### Search over the pressure for a specified maximum zone-centre phonon frequency without LO shift in SiGe (P3m1)

At what pressure does the maximum zone-centre phonon frequency without LO shift of SiGe (P3m1) reach 403.00 cm⁻¹, to within 2.00 cm⁻¹? This is answered with a series of MACE-MPA-0 calculations in MACE 0.3.16. Runs are possible at 0, 1, 2 and 4 GPa and at no other setting.

At 0 GPa, the initial run yields 399.65 cm⁻¹. With the first run at the limit of the range giving too low a value, the remaining settings all lie on one side of it. Of these, 2 GPa is taken next. The result is 416.35 cm⁻¹. With the target bracketed by 0 GPa and 2 GPa, the search continues at 1 GPa. The result is 407.66 cm⁻¹. The search ends without a match. Settings 0 GPa and 1 GPa are adjacent and bracket 403.00 cm⁻¹, yet both results fall outside the tolerance. Of the two, 0 GPa comes closest with 399.65 cm⁻¹, and linear interpolation places the target at roughly 0.4 GPa.